For SiGe (zinc blende), the thickness of a hydrogen-capped film with (110) faces is to be found at which the electron affinity equals 3.04 eV within 0.02 eV. To this end, a series of calculations is performed in VASP 6.6.1 with BLYP. Runs were possible at 4, 5.9, 7.9 and 9.9 Å only, and the discussion below is confined to these settings.

The first calculation, at 4 Å, gives 2.77 eV.
The value obtained at the extreme setting used first is too low. This leaves only the settings on one side to be examined, beginning with 5.9 Å, for which the calculation gives 3.05 eV.
With this result, the target of 3.04 eV is met within the tolerance, and the search concludes after two runs.